## Screening of crystals that contain indium for a target band gap

The 13 candidates are crystals that contain indium, and the aim is a band gap of 1.01 eV within 0.10 eV. Calculations use PBEsol in CP2K, one candidate per run. Structures were relaxed beforehand with r2SCAN, not with the method used here. Listed below is the mean atomic mass of each candidate, known beforehand.

```
candidate     structure  mean atomic mass (u)
GaInCu2W4O16         C2                    54
Mg2In2O5       P6_3/mmc                    40
In2O3              Pbca                    56
In3P2N             P3m1                    70
In4Ni3Sn           P4mm                    94
ScGa2InO6            R3                    40
In4AsPN2          I-42m                    74
InSbO4           P3_121                    50
InAsO4           P3_121                    42
In6Rh            P4/mmm                   113
ScZn3InO6           R3m                    41
InBSb2             P3m1                    92
GaInSb2            P3m1                   107
```

Earlier results for crystals that contain indium show that those with a higher mean atomic mass mostly have a smaller band gap. This was used to guide the choice.

The search starts with In4AsPN2, for which a band gap of 0.00 eV is obtained.

To bring the result up, InSbO4 is calculated next, with a lower mean atomic mass of 50 u. It gives 1.76 eV.

A linear estimate from the last two results places the target near a mean atomic mass of 60 u. The closest remaining candidate, In2O3 at 56 u, gives 0.95 eV.

This crystal is the one sought, and the search ends.